Finding the biaxial strain in the (10-10) plane at which Bi2Se (P-3m1) has the wanted mean nearest-neighbour distance

Using r2SCAN in GPAW, we search for the biaxial strain in the (10-10) plane that brings the mean nearest-neighbour distance of Bi2Se (P-3m1) to 3.0003 Å, accepting any result within 0.0006 Å. The calculations can be done at 0, +1, +2 and +3 % and at no other settings.

The search begins at 0 %, with a result of 3.0112 Å. The first run already used the setting at the end of the range, and its value came out too high. Only settings on one side remain, so the next run used +1 %, which gave 3.0097 Å. The last step went the right way but not far enough, so the next run is at +3 %, further on. It gives 3.0002 Å. This lies close enough to the target value of 3.0003 Å, so no further runs are needed.

Here is the full list of runs described in this section, in the order in which they were carried out.

| strain (%) | mean nearest-neighbour distance (Å) |
|---|---|
| 0 | 3.0112 |
| 1 | 3.0097 |
| 3 | 3.0002 |